A crystal with a chosen band gap among crystals that contain tantalum

Among 8 crystals that contain tantalum, one with a band gap of 6.21 eV is sought. The tolerance is 0.06 eV. Candidates are calculated one after the other with DD-RSH-CAM in VASP 6.6.1. The geometries were not relaxed in these runs. They had been relaxed with HSE06 before.

The mean atomic mass of every candidate is already known. It is listed below.

```
candidate,mean atomic mass (u)
TaBiO4 (I4_1/amd),75.65
Ba2ScTaO6 (Fm-3m),59.66
Ba2TaBiO6 (C2/m),76.06
Li3TaO4 (I-43m),33.22
TaVBi2O8 (P2/c),64.82
Ba2YTaO6 (C2/m),64.05
Sr2TaAlO6 (Fm-3m),47.92
TaVBi2O8 (I-4m2),64.82
```

Earlier results cover crystals that contain tantalum. In them, a smaller band gap usually accompanies a higher mean atomic mass. That trend guides which candidate comes next.

TaVBi2O8 (I-4m2) is calculated first. Its band gap is 5.01 eV.

That is too low. The next candidate has a lower mean atomic mass. It is Sr2TaAlO6, with a mean atomic mass of 47.92 u. It gives 6.38 eV.

This lies above the target. The search moves to a higher mean atomic mass. The candidate is Ba2ScTaO6 (59.66 u), and it gives 5.89 eV.

The search ends without a match. The results so far and the search rule put the wanted mean atomic mass between 47.92 u and 59.66 u. No untried candidate falls in that range. The closest result came from Sr2TaAlO6, at 6.38 eV. The search took three runs.